### A search over crystals that contain ruthenium for a given formation energy

Calculations with RPA@r2SCAN in VASP 6.6.1 are used to identify which of 16 crystals that contain ruthenium has a formation energy of 0.2237 eV/atom, to within 0.0500 eV/atom. They are done one candidate at a time. All structures were first relaxed with r2SCAN, and the calculations were then performed on them.

Each candidate's mean atomic mass is available beforehand and is shown in the table.

```
candidate              mean atomic mass (u)
Pd3Ru (Cu3Au type)                   105.08
RuO2 (rutile)                         44.36
TaInRu2 (Heusler)                    124.48
RuWO4 (Cmmm)                          58.15
RuB2 (P6_3/mmc)                       40.90
Al2Ru (Fddd)                          51.68
TiRu (Imma)                           74.47
RuW (Imma)                           142.45
FeRuSi4 (P4/mmm)                      44.88
NbRuAs (half-Heusler)                 89.63
Al2CuRu (P4/mmm)                      54.64
RuSe2 (rutile)                        86.34
PtRu (WC type)                       148.07
Al4Co2RhRu (I4/mmm)                   53.72
Nb2Ru (I4/mmm)                        95.63
NbRu4Mo (C2/m)                        98.86
```

Since earlier results for crystals that contain ruthenium show that a higher mean atomic mass mostly comes with a higher formation energy, the candidates are chosen with this in mind. For Al2CuRu, taken first, the result is -0.5215 eV/atom. This is too low, so a crystal with a higher mean atomic mass is chosen next: NbRu4Mo, with a mean atomic mass of 98.86 u. It gives 0.1145 eV/atom. From the last two results, a linear estimate places the target near a mean atomic mass of 106.45 u. Pd3Ru, with 105.08 u, is the nearest candidate left and gives 0.1828 eV/atom. Since this is within the tolerance, this crystal is the one that was looked for.